# Tuning the density of Al3Pt2 (P-3m1) by biaxial strain in the (0001) plane

The question addressed here is what biaxial strain in the (0001) plane gives Al3Pt2 (P-3m1) a density of 10.040 g/cm³, allowing a deviation of 0.040 g/cm³. It is answered by calculations with PBEsol in VASP. Calculations are available only at -3, -1.5, 0, +1.5 and +3 %.

At 0 %, the initial calculation yields 9.859 g/cm³.

The result up to this point is too low. Given that stretching a crystal usually lowers its density, the setting -3 % is taken next, and it gives 10.217 g/cm³.

A straight line through the last two runs reaches the target at about -1.5 %. The nearest available setting, -1.5 %, gives 10.037 g/cm³.

The result is within the tolerance, so no further runs are needed. The search required three runs in total.